The formation energy of crystals of space group Pm that contain phosphorus and the search for a target value

The aim is to find, among 13 crystals of space group Pm that contain phosphorus, a crystal whose formation energy is -0.498 eV/atom within 0.020 eV/atom. Each candidate is calculated in turn with r2SCAN in GPAW.

The known mean atomic masses of the candidates are listed below.

<table>
<tr><th>candidate</th><th>mean atomic mass (u)</th></tr>
<tr><td>Ag6AsPSe8</td><td>86.6</td></tr>
<tr><td>Cd2GeSnAsP3</td><td>73.0</td></tr>
<tr><td>Al6Sb3As2P</td><td>59.0</td></tr>
<tr><td>In4AsP3</td><td>78.4</td></tr>
<tr><td>In6SbAs4P</td><td>95.1</td></tr>
<tr><td>Al8Sb3As2P3</td><td>51.5</td></tr>
<tr><td>Y3Sc3FeSbP</td><td>67.8</td></tr>
<tr><td>In8As5P3</td><td>86.6</td></tr>
<tr><td>AlIn5As5P</td><td>83.9</td></tr>
<tr><td>In4Sb2AsP</td><td>101.1</td></tr>
<tr><td>Al4AsP3</td><td>34.5</td></tr>
<tr><td>Al2InP2N</td><td>40.8</td></tr>
<tr><td>Al3InPN3</td><td>33.6</td></tr>
</table>

The choice rests on earlier results for crystals of space group Pm that contain phosphorus, in which a higher mean atomic mass mostly comes with a higher formation energy.

Calculated first, In8As5P3 gives a formation energy of -0.387 eV/atom.

The result is too high. Next is Cd2GeSnAsP3, whose mean atomic mass is lower at 73.0 u, and it gives -0.091 eV/atom.

Against expectation, the value for Cd2GeSnAsP3 moves off target. Other factors besides mean atomic mass play a part, and the search goes on. Since the value is too high, Al3InPN3 follows, with its lower mean atomic mass of 33.6 u. The result is -0.881 eV/atom.

By a straight line through the last two results, the target lies at a mean atomic mass of roughly 52.7 u. Next is Al8Sb3As2P3 (51.5 u), with a result of -0.487 eV/atom.

Its result matches the target of -0.498 eV/atom within the tolerance, and the search stops after four runs.